We want to find the biaxial strain in the (111) plane at which the in-plane stress of InP (zinc blende) reaches −0.96 GPa, within 0.20 GPa. To answer this, we run calculations with PBEsol in VASP. The calculations are possible at -1.5, -0.75, +0.75 and +1.5 % and at no other setting.

The search starts at +1.5 %, where the result is 2.00 GPa. The current value is too high, and more stretching needs more tensile stress. The next setting is therefore +0.75 %. It returns 1.02 GPa. Drawing a straight line through the last two results, we place the target at about −0.77 %. At −0.75 %, the nearest setting we can use, the result is −1.07 GPa. The search stops here, with three runs in total, because this value matches −0.96 GPa closely enough.